We want a crystal with a transverse speed of sound of 3.67 km/s, to within 0.08 km/s, from a list of 12 crystals that contain phosphorus. The calculations, with r2SCAN in the unnamed code, go one candidate at a time.

To guide the choice, the table below gives the mean atomic mass of each candidate, which is known in advance.

| candidate | structure | mean atomic mass (u) |
|---|---|---|
| HfTiPC | P4/mmm | 67 |
| AlTlAsP | Pmm2 | 84 |
| Ga4SbAs2P | P-42m | 73 |
| GaIn2As2P | P3m1 | 80 |
| In2SbP | R-3m | 96 |
| Al4As3P | Pm | 45 |
| NaScZn4P4 | P2/m | 45 |
| AlGaPN | P222_1 | 35 |
| Y3Sc2InP6 | P3m1 | 55 |
| Ga3As2P | I-4m2 | 65 |
| Ga4Sb2AsP | Pm | 79 |
| In4Sb3P | P-43m | 107 |

In earlier results for crystals that contain phosphorus, the mean atomic mass and the transverse speed of sound have mostly moved in opposite directions, so that a higher mean atomic mass meant a lower transverse speed of sound. The search follows this trend. Starting with Ga3As2P, we find a transverse speed of sound of 3.21 km/s. This is too low, so the next candidate should have a lower mean atomic mass: Y3Sc2InP6, with 55 u. It gives 3.55 km/s. Since the value falls short, the search moves to Al4As3P, whose mean atomic mass of 45 u is lower. It gives 3.66 km/s. This is close enough to the target of 3.67 km/s, so this crystal is the one the search was looking for, found after three runs.